## Finding a wanted bulk modulus among crystals that contain nitrogen

Among 11 crystals that contain nitrogen, I searched for one with a bulk modulus of 273.47 GPa, within 8.00 GPa. The calculations used PBEsol in VASP, one candidate per run.

Earlier calculations give the volume per atom of each candidate. Here they are:

```
candidate,volume per atom (Å³)
InN (wurtzite),15.50
ZrTiN2 (R-3m),10.57
ScTi3N4 (Pm-3m),9.71
AlIn2As2N (I-4m2),21.66
ScGaIn4N6 (C2/m),11.85
Mg3SiGe2N6 (P31m),11.58
AlGa2BP3N (Pm),15.52
Ti4AlSiN2 (P-6m2),12.46
ZnSnN2 (P3m1),13.52
TiN (rock salt),9.30
CsNO3 (R3m),20.45
```

Among crystals that contain nitrogen, a larger volume per atom mostly goes with a lower bulk modulus. That is what earlier results show. It guided my choice here.

CsNO3 came first. Its bulk modulus is 12.37 GPa.

Too low, so I picked TiN, whose volume per atom is smaller at 9.30 Å³. Its result is 300.76 GPa.

From the last two runs, a linear estimate gives a volume per atom of roughly 10.36 Å³. ZrTiN2 has 10.57 Å³, the nearest of those left. The result is 275.43 GPa.

That settles it, after three runs in total.